There are 9 crystals of space group F-43m to choose from. We want one with a formation energy of -0.4829 eV/atom, give or take 0.1000 eV/atom. Each candidate is calculated in turn with LDA in VASP 6.6.1. Earlier calculations give the mean nearest-neighbour distance of each candidate. The table lists them.

```
candidate   mean nearest-neighbour distance (Å)
BaSrZrHfO6                               2.2213
Zn4TeO7                                  1.9045
BaNaZrTaO6                               2.1664
MnAgPtPb                                 2.8136
TaMnAlIr                                 2.6077
MnAgPtGe                                 2.6816
MnAgPtSn                                 2.7551
MnAlAgPt                                 2.6504
InCu2Ag                                  2.6699
```

Earlier results give a useful hint, at least for crystals of space group F-43m. The mean nearest-neighbour distances and formation energies mostly move together. So a candidate with a larger mean nearest-neighbour distance likely has a higher formation energy. MnAgPtGe comes first. It gives 0.0661 eV/atom. Too high. TaMnAlIr has a smaller mean nearest-neighbour distance, namely 2.6077 Å, so it comes next. It gives -0.6035 eV/atom. A linear estimate puts the ideal mean nearest-neighbour distance at about 2.6210 Å. Among those left, MnAlAgPt is nearest with 2.6504 Å. It gives -0.2486 eV/atom. So the search comes up empty. The wanted mean nearest-neighbour distance should sit between 2.6077 Å and 2.6504 Å. That follows from the results so far and from the rule that guided the search. But none of the remaining candidates lies in that range. The closest was TaMnAlIr, with -0.6035 eV/atom.